For SnSe (Pnma), which biaxial strain in the (100) plane gives a band gap of 1.454 eV, within 0.030 eV? We answer this with calculations in VASP, using B3LYP. The geometries were not relaxed with the method used here but beforehand with rev-vdW-DF2. Calculations can be run only at the following settings: -2.4, -1.2, 0, +1.2 and +2.4 %.

Starting at 0 %, we obtain 1.588 eV. Too high, then. Since one run alone does not indicate the direction, we make a second at +1.2 % and obtain 1.679 eV.

The direction was wrong, so we try -1.2 %, on the opposite side. The result is 1.449 eV. That is close enough to the target to count, and the search ends here. Between the runs, the value should equal 1.454 eV exactly at about -1.16 %, by interpolation.